Among 10 crystals that contain tungsten, I want the one whose formation energy comes to -0.876 eV/atom within 0.050 eV/atom. The formation energy is calculated with rev-vdW-DF2 in CP2K, candidate by candidate. The mean nearest-neighbour distance of every candidate is known from earlier calculations. I list them here.

```json
[
  {"candidate": "WSnSe2S2 (P3m1)", "mean nearest-neighbour distance (Å)": 2.5822},
  {"candidate": "WMo3Te8 (Imm2)", "mean nearest-neighbour distance (Å)": 2.7555},
  {"candidate": "Ta5WN6 (Pmm2)", "mean nearest-neighbour distance (Å)": 2.2086},
  {"candidate": "AlW (Cmmm)", "mean nearest-neighbour distance (Å)": 2.6947},
  {"candidate": "ReWMoS6 (Cm)", "mean nearest-neighbour distance (Å)": 2.4051},
  {"candidate": "WS2 (P6_3/mmc)", "mean nearest-neighbour distance (Å)": 2.4144},
  {"candidate": "Hf3WSe8 (Pmm2)", "mean nearest-neighbour distance (Å)": 2.6445},
  {"candidate": "Ti3VW2N6 (Amm2)", "mean nearest-neighbour distance (Å)": 2.1056},
  {"candidate": "NbPdW2Si5 (Cm)", "mean nearest-neighbour distance (Å)": 2.5949},
  {"candidate": "NbW3Te8 (P-6m2)", "mean nearest-neighbour distance (Å)": 2.7758}
]
```

I go by a trend from earlier results for crystals that contain tungsten: the ones with a larger mean nearest-neighbour distance mostly also have a higher formation energy. First candidate: AlW. Its formation energy comes out as 0.044 eV/atom. Too high. I switch to a smaller mean nearest-neighbour distance, choosing Ta5WN6 at 2.2086 Å: -1.296 eV/atom. Taking the last two results as a straight line, the target lies at a mean nearest-neighbour distance near 2.3610 Å, so I calculate ReWMoS6 (2.4051 Å) next: -0.871 eV/atom. This is the crystal I was looking for, and the search ends after three runs.